FeCo3 (P4/mmm): setting the volume per atom by biaxial strain in the (100) plane

At which biaxial strain in the (100) plane does the volume per atom of FeCo3 (P4/mmm) reach 11.26 Å³, within 0.03 Å³? We answer this with MEAM calculations in LAMMPS. The calculations can be run at -1, 0, +1 and +2 % and at no other settings.

Starting at +1 %, the result is 11.43 Å³. The current result is too high, and stretching a crystal usually gives it more volume. The search therefore moves to 0 % and obtains 11.31 Å³. The direction was right, the step too short. At −1 %, further on, the result is 11.17 Å³. No setting reaches the target. −1 % and 0 % are neighbouring settings whose results bracket 11.26 Å³, but neither lies within the tolerance. The closer one is 0 %, with 11.31 Å³. A straight line between the two results reaches the target at about −0.4 %.